# Search among crystals that contain gallium for a crystal with the wanted elastic constant C44

This search goes through 8 crystals that contain gallium one at a time, calculating the elastic constant C44 with r2SCAN in the unnamed code, until one reaches 19 GPa within 3 GPa.

Values of mean nearest-neighbour distance already calculated for the candidates:

| candidate | mean nearest-neighbour distance (Å) |
|---|---|
| Ga2In5N7 (R3m) | 2.063 |
| Zn2GaPN4 (I-4) | 1.786 |
| Ga2In5As7 (R3m) | 2.560 |
| Ga2In5Sb7 (R3m) | 2.760 |
| GaIn6As7 (R3) | 2.577 |
| GaIn6Sb7 (R3) | 2.773 |
| GaIn6P7 (R3) | 2.488 |
| Ga3AsN2 (I-4m2) | 2.068 |

Earlier results for crystals that contain gallium show that those with a larger mean nearest-neighbour distance mostly have a lower elastic constant C44, which guides the choice here.

The first candidate is Ga3AsN2, and its elastic constant C44 comes out as 90 GPa.

As the result is above the target, the next candidate should have a larger mean nearest-neighbour distance. GaIn6As7, at 2.577 Å, comes out at 27 GPa.

Too high. Moving to a larger mean nearest-neighbour distance, we try Ga2In5Sb7 (2.760 Å), which gives 21 GPa.

This is the crystal we were looking for, so the search stops here.